For AlB7P8 (P-6m2), we look for the pressure at which the mean nearest-neighbour distance comes to 1.8645 Å, allowing 0.0010 Å either way. We use PBE+D3(BJ) in GPAW for each calculation. For this question, the runs are limited to 0, 2, 4 and 6 GPa. Other settings cannot be computed here.

At 0 GPa, the first calculation gives 1.8838 Å. Our result is too high, so we need to move the setting. We know that pressure usually brings the atoms closer together. That points us to 4 GPa, which gives 1.8700 Å. A straight line through the last two runs reaches the target at about 5.6 GPa. The nearest setting available is 6 GPa, and it gives 1.8639 Å. This falls within the tolerance, so the search is finished.